The question considered here is which of 10 films that contain selenium has an electron affinity of 4.209 eV, within 0.040 eV. The electron affinity is calculated for one candidate at a time with SCAN in VASP. These calculations start from structures that had been relaxed with PBEsol.

The band gap of each candidate, known from earlier calculations, is listed in the table below.

```
candidate           crystal structure    film  band gap (eV)
Zn2Cd3Se2S3(11-20)                R3m   4.1 Å            2.6
GeSn2Te2Se(11-20)                P3m1   6.4 Å            0.4
ZnSe(110)                 zinc blende  10.0 Å            2.3
Pb2SeS(11-20)                    P3m1   5.0 Å            1.9
OsSbSe(100)                    P2_1/c  11.7 Å            0.2
Bi3SbTe3Se3(010)                   Cm   8.5 Å            0.9
NaLiSb2Se4(010)                    Cm  14.3 Å            0.4
NaSbTeSe(11-20)                   R3m  10.6 Å            1.0
Cd5Se2S3(11-20)                   R3m   4.2 Å            2.4
Cu2GeSe3(010)                      Cc  17.6 Å            0.2
```

For films that contain selenium, previous results indicate that the electron affinity is mostly smaller where the band gap is larger. The choice of the next candidate is based on this trend. The search begins with Zn2Cd3Se2S3(11-20). Its electron affinity is calculated to be 3.576 eV. The value lies below the target. The search therefore turns to Pb2SeS(11-20), whose band gap of 1.9 eV is smaller, and obtains 2.762 eV. For Pb2SeS(11-20), the value departs from the target rather than approaching it, which shows that the band gap is not all that matters. The search goes on. Being too low, this result points to a crystal with a smaller band gap. The choice falls on Cu2GeSe3(010) (0.2 eV), which yields 4.844 eV. Drawing a straight line through the last two points, one expects the target at a band gap of roughly 0.7 eV. Bi3SbTe3Se3(010), with 0.9 eV, lies nearest to this and yields 4.156 eV. Since the value is too low, GeSn2Te2Se(11-20) is calculated next, its band gap (0.4 eV) being smaller. The result is 4.233 eV. Its value lies within the tolerance, and this crystal is accordingly the one that was sought. The search required five runs.